Which of 11 crystals of space group P1 has a density of 3.4 g/cm³, within 0.1 g/cm³? The density is calculated for one candidate at a time with r2SCAN in VASP.

The following table gives the mean atomic mass of every candidate, which is known in advance.

```
candidate	mean atomic mass (u)
ZrHf3Se8	104.9
Zn2Ge2SbAsP2	66.8
Zn2Pb2SbAsP2	100.5
Si11GeN16	21.6
Mg2AsP7	34.0
Al5Ga3P4N4	32.8
Cd4SiGe3As4P4	69.9
Mg3ZnCd4O8	44.7
AlGaAsN	46.4
Zn2Sn2SbAsP2	78.4
Rb8SiGeO8	50.7
```

Earlier results for crystals of space group P1 show that those with a higher mean atomic mass mostly have a higher density. The next candidate is chosen with this in mind.

Starting with Zn2Pb2SbAsP2, the calculated density is 6.3 g/cm³.

Since the value is too high, a candidate with a lower mean atomic mass is chosen next. This is Mg3ZnCd4O8, whose mean atomic mass is 44.7 u, and its result is 5.3 g/cm³.

The last result exceeds the target, so Si11GeN16 is calculated next, with a lower mean atomic mass of 21.6 u. It gives 3.4 g/cm³.

This value matches 3.4 g/cm³ within the tolerance, so this crystal is the one that was looked for.